## Finding the biaxial strain in the (11-20) plane at which SiGe3 (P-3m1) has the required volume per atom

For SiGe3 (P-3m1), the biaxial strain in the (11-20) plane that gives a volume per atom of 21.228 Å³, within 0.050 Å³, is sought here with LDA in GPAW. Calculations can be carried out only at the following settings: -1, 0, +1 and +2 %.

The first run, at 0 %, gives 21.578 Å³.
At this stage the value is too high. Given that stretching a crystal usually gives it more volume, -1 % is the setting to try next, and it gives 21.262 Å³.
This meets the target of 21.228 Å³ within the tolerance, and no further runs are needed after two runs.